Searching crystals of space group R3m for a target density

This search goes through 12 crystals of space group R3m looking for a density of 8.40 g/cm³ within 0.30 g/cm³. The density of each candidate comes from a separate MACE-MPA-0 calculation in MACE 0.3.16. The following table gives the mean atomic mass of each candidate, known before the search starts.

```
candidate	mean atomic mass (u)
NbAg3Te3Se	109.79
Sc3AlInN5	34.67
Zr2HfTiSe8	86.71
Ti4NiPt3Ge4	93.83
Pt3Pb2TeS	165.61
ZrHf2GeO8	54.07
Al3Ga2SbAs4	64.18
TiWC	81.24
AlBN2	16.45
TaNb2MoC3	71.25
BiFeO3	62.56
Fe2Co2Pt	84.93
```

Among crystals of space group R3m, a higher mean atomic mass has mostly gone with a higher density in earlier results, and the search uses this to choose candidates. The first candidate is Fe2Co2Pt, and its density comes out at 11.08 g/cm³. We need to come down, so we try ZrHf2GeO8, whose mean atomic mass of 54.07 u is lower. The calculation gives 8.44 g/cm³. That matches 8.40 g/cm³ within the tolerance, so this crystal is the one, found after two runs.